At what biaxial strain in the (110) plane does the mean nearest-neighbour distance of Sr2ZrHfO6 (I4/m) come to 2.1452 Å, within 0.0020 Å? To answer this, we carried out MACE-MPA-0+D3(BJ) calculations with MACE 0.3.16. Runs could be performed only at -3, -2, -1 and 0 %.

The first run, at 0 %, gives 2.1878 Å.
Our value is too high. We know that stretching a crystal usually moves its atoms apart, so the next setting to try is -1 %, and it yields 2.1736 Å.
Fitting a straight line to the last two points gives an estimate of about -3.0 %. The next run is at the nearest available setting, -3 %, and gives 2.1458 Å.
That result lies within the tolerance, so the search stops after three runs.